Question: which biaxial strain in the (100) plane gives CuO (P4_2/mmc) a volume per atom of 10.980 Å³, to within 0.020 Å³? Runs with Quantum ESPRESSO 7.5 at the PBEsol level settle it. The calculations are limited to 0, +1.5, +3 and +4.5 %.

At +1.5 %, the starting value is 10.815 Å³.

Because stretching a crystal usually gives it more volume, a result that is too low points to +4.5 %. That run gives 11.151 Å³.

From a straight line through the last two runs, the estimate is +3.0 %. The run at +3 %, nearest to it, gives 10.977 Å³.

That is within tolerance, so no further run is needed. The search took three runs.